The task was to determine at which biaxial strain in the (100) plane SiO2 (P4_12_12) has a volume per atom of 15.313 Å³ to within 0.050 Å³. I answered it with PET-OMat-S runs in UPET. Only the settings -1, 0, +1 and +2 % are open to me for calculations.

At +1 %, the first result was 15.554 Å³.
The value so far is too high. Since stretching a crystal usually gives it more volume, I moved to 0 %, which gave 15.303 Å³.
The result lies within the tolerance of the target, so no further runs are needed.